# The share of Lu replaced by Y required for a target Poisson's ratio in LuNiSb (half-Heusler)

The aim was to find the share of Lu replaced by Y for which the Poisson's ratio of LuNiSb (half-Heusler) equals 0.2770 within 0.0020. All runs used PET-OMAD-S in UPET. Calculations are available only at the following settings: 0, 25, 50, 75 and 100 %.

The first run, at 50 %, gives 0.2686. The value falls short of the target. To establish the direction of change, a second calculation was performed at 100 %, yielding 0.2495. A straight line through the last two runs reaches the target at about 28 %. The nearest available setting, 25 %, gives 0.2778. With the target of 0.2770 reproduced within the tolerance, the search is complete.